Looking for the biaxial strain in the (001) plane that puts the minimum direct gap of LiInTeSe (I2_12_12_1) at 2.619 eV to within 0.002 eV, using GLLB-SC calculations in GPAW 26.7.0. Before these calculations, all structures had been relaxed with PBE. The available settings are limited to -0.75, 0, +0.75 and +1.5 %, and the answer must be sought among these.

Run 1 at +1.5 % gives 2.625 eV. Since the first run already used an extreme setting and its value was too high, the search can only move one way. 0 % is next and gives 2.575 eV.

With the target between 0 % and +1.5 %, the next run is at +0.75 %. It gives 2.620 eV. This falls within the tolerance of the target, and the search ends after three runs.